This part of the data set records a search for the biaxial strain in the (111) plane that brings the density of BaReO3 (cubic perovskite) to 9.21 g/cm³, to within 0.01 g/cm³, using calculations with PBE in Quantum ESPRESSO. Because runs are possible only at 0, +0.5, +1 and +1.5 %, any setting outside this list lies beyond what the data set can address.

The search begins at 0 %, where the result is 9.28 g/cm³.
The result up to here was too high. Given that stretching a crystal usually lowers its density, the appropriate next setting was +0.5 %, and it gave 9.23 g/cm³.
Moving in the same direction as before, since the previous step fell short, the next run at +1 % yields 9.18 g/cm³.
No available setting gives a result within the tolerance of the target. The two neighbouring settings +0.5 % and +1 % bracket 9.21 g/cm³, and the closer of them, +0.5 %, gives 9.23 g/cm³. A straight line between their results would reach the target at about +0.70 %.